**Searching over the biaxial strain in the (0001) plane for a wanted volume per atom in ZrMoS4 (P-6m2)**

The question is at what biaxial strain in the (0001) plane the volume per atom of ZrMoS4 (P-6m2) equals 20.8 Å³, give or take 0.1 Å³. Each run is a rev-vdW-DF2 calculation in VASP 6.6.1. Calculations can be done at 0, +1, +2 and +3 % and at no other setting.

The search begins at 0 %, with a result of 19.9 Å³. So far the result is too low. We know that stretching a crystal usually gives it more volume. That points to +1 %, which gives 20.2 Å³. Going by a straight line through the last two results, the target should be near +3.0 %. At +3 %, the nearest setting, we get 20.8 Å³. Close enough to the target of 20.8 Å³. The search ends after three runs.